The aim is to find the share of Ti replaced by C at which the mean nearest-neighbour distance of TiO2 (P6_222) comes to 1.398 Å, within 0.010 Å, using PBE calculations in ABINIT. Calculations can be carried out only at the following settings: 0, 33.3, 66.7 and 100 %.

The first run, at 0 %, gives 1.818 Å. With the first run at the end of the available range and its result too high, all remaining candidates lie on one side. 66.7 % is tried next and gives 1.426 Å. This moved toward the target without reaching it, so 100 % is tried next and gives 1.395 Å. This is within the tolerance of the target, and the search ends.